**Picking a crystal by its elastic constant C11: a look at crystals of space group Pm-3m**

Out of 14 crystals of space group Pm-3m, which one comes to an elastic constant C11 of 155.4 GPa, within 10.0 GPa? We check the candidates one after another with PBE in VASP 6.6.1.

Earlier calculations already give the volume per atom of each candidate, as listed below.

| candidate | volume per atom (Å³) |
|---|---|
| Ba3CaCl8 | 31.39 |
| Ga3AlN4 | 9.44 |
| Y3PbC | 23.77 |
| Sc3AlN4 | 10.91 |
| Sc3PbC | 19.01 |
| Si | 16.21 |
| YGa3N4 | 11.48 |
| Zr4C3N | 12.83 |
| Co3PbC | 11.87 |
| Li3TlTe3 | 31.21 |
| ScAl3N4 | 9.38 |
| La3PbC | 28.81 |
| Na3TlTe3 | 35.93 |
| Mg3ZnN | 15.78 |

For crystals of space group Pm-3m, earlier results show that volume per atom and elastic constant C11 tend to move in opposite directions: a larger volume per atom mostly means a lower elastic constant C11. We use this to pick the next candidate. The search begins with Sc3PbC, giving 209.1 GPa. The result is above the target, so we turn to a crystal with a larger volume per atom, namely Y3PbC (23.77 Å³), which gives 168.1 GPa. That is too high, so the next pick has a larger volume per atom: La3PbC, at 28.81 Å³. It gives 124.4 GPa. The trail ends here without a match. The pattern in the data points to a volume per atom somewhere between 23.77 Å³ and 28.81 Å³, but no candidate that is still untested lies in that range. Of the crystals we did try, Y3PbC came nearest, with 168.1 GPa.